Goal: find the biaxial strain in the (110) plane at which SnO2 (rutile) has a strain normal to the plane of 0.885 %, within 0.090 %. We use rigid-ion Morse calculations in LAMMPS 22 Jul 2025. Values are available at -2, -1, +1 and +2 %. Other settings have no entries.

We start at -1 %. This gives 0.455 %. So far the result is too low. We know that a crystal that is stretched in a plane usually gets thinner across it. This points to -2 %, which gives 0.934 %. This is close enough to 0.885 %. The search is complete.